# Selecting one of the crystals that contain niobium by its maximum zone-centre phonon frequency without LO shift

Out of 12 crystals that contain niobium we seek one whose maximum zone-centre phonon frequency without LO shift is 690.1 cm⁻¹ to within 30.0 cm⁻¹, computing the maximum zone-centre phonon frequency without LO shift for one candidate at a time with CHGNet 0.3.0 in the chgnet package.

Known values of the mean atomic mass for the candidates are as follows.

| candidate | structure | mean atomic mass (u) |
|---|---|---|
| NbAs | I4_1md | 84 |
| NbMnO4 | P2/c | 35 |
| LiNbFeBiO6 | Pm | 46 |
| Ti2NbVO8 | Immm | 31 |
| HfTi2NbO8 | Cmmm | 41 |
| CaNbFePbO6 | F-43m | 49 |
| Ba2NbFeO6 | P4/mmm | 52 |
| NbSi2 | Fddd | 50 |
| NbWO5 | Amm2 | 51 |
| NbMoO5 | I4mm | 38 |
| NbC | rock salt | 52 |
| ZrHfNbMoO8 | P2 | 49 |

Among crystals that contain niobium, a higher mean atomic mass has mostly gone together with a lower maximum zone-centre phonon frequency without LO shift in earlier results. The search uses this as a guide. Starting with Ti2NbVO8, the calculated maximum zone-centre phonon frequency without LO shift is 740.8 cm⁻¹. The result lies above the target, which points to a higher mean atomic mass. The next candidate is NbMnO4, with 35 u, and it gives 700.2 cm⁻¹. With this the search is complete. This crystal meets the target of 690.1 cm⁻¹ within the tolerance.